The question is which share of Nb replaced by V brings the Debye temperature of NbB2 (P6/mmm) to 1116.8 K, with a tolerance of 20.0 K. It is answered with PET-OMAD-S calculations in UPET 0.3.1. Results can be obtained for 0, 33.3, 66.7 and 100 %, and for no setting in between or beyond.

The first run, at 33.3 %, gives 885.8 K. A second run at 66.7 % is needed to establish the direction, since the first value is too low. It gives 956.5 K.

Continuing in the same direction, the next run is at 100 % and yields 1111.3 K. This is within the tolerance, and the search ends here.